### Matching a set mean nearest-neighbour distance within crystals that contain aluminium

This entry identifies which of 10 crystals that contain aluminium has a mean nearest-neighbour distance of 2.73 Å, within 0.02 Å. It calculates the mean nearest-neighbour distance for one candidate at a time with CHGNet 0.3.0 in the chgnet package. The table below gives the known mean atomic mass for all candidates.

```
candidate           mean atomic mass (u)
AlPbH2O2F3 (P-1)                   36.13
Al5W (P6_322)                      53.12
YScAl2O6 (P-3m1)                   28.38
ScAlGa2O6 (R3)                     30.74
LaScAl2O6 (P4/mmm)                 33.38
TiAlNi4 (F-43m)                    51.60
Al3AsP2 (Imm2)                     36.30
Al2InP3 (Cmc2_1)                   43.62
La2AlNiO6 (P4/mmm)                 45.95
GaAl3N4 (Cm)                       25.84
```

The search relies on a trend from earlier results for crystals that contain aluminium: where the mean atomic mass is higher, the mean nearest-neighbour distance is mostly larger as well.

1. LaScAl2O6 comes first and gives 2.00 Å.
2. The value is too low, so Al5W, with a higher mean atomic mass of 53.12 u, comes next and gives 2.73 Å.

This crystal meets the target of 2.73 Å, so no further candidate follows.